**Which share of Si replaced by Ge gives SiC (zinc blende) the transverse speed of sound we want**

Using PBE in VASP, we look for the share of Si replaced by Ge at which SiC (zinc blende) reaches a transverse speed of sound of 5.000 km/s, allowing 0.100 km/s either way. The available settings are 0, 25, 50, 75 and 100 %, and no others can be run.

The first run, at 75 %, gives 5.481 km/s.

The value is too high, but one run does not show the direction. We try 100 % next and get 5.059 km/s.

With that, the result is inside the tolerance and no further runs are needed.